## Search over biaxial strain in the (0001) plane for a target density in GaAs (wurtzite)

For GaAs (wurtzite), the biaxial strain in the (0001) plane was sought at which the density equalled 5.06 g/cm³ to within 0.02 g/cm³. All runs used PBE in VASP. The calculations could be set up at -2.4, -1.2, 0, +1.2 and +2.4 % and at no other settings.

At -2.4 %, the initial run yielded 5.27 g/cm³.

Because stretching a crystal usually lowers its density, and because the value so far was too high, the search continued with 0 %. This run gave 5.06 g/cm³.

That value lay within the tolerance, and the search was closed.